## Finding the pressure that gives SiO2 (Cc) the wanted volume per atom

For SiO2 (Cc), we search for the pressure that gives a volume per atom of 13.5 Å³ within 0.2 Å³, calculating each setting with PET-OMAD-S in UPET. Keep in mind that calculations are available only at 0, 3, 6 and 9 GPa, so the answer has to be one of these settings.

The first run, at 0 GPa, gives 15.4 Å³.

So far the result is too high. Recall that pressure lowers the volume per atom. Following that, we try 3 GPa next and obtain 13.5 Å³.

This is within the tolerance, so the search stops here.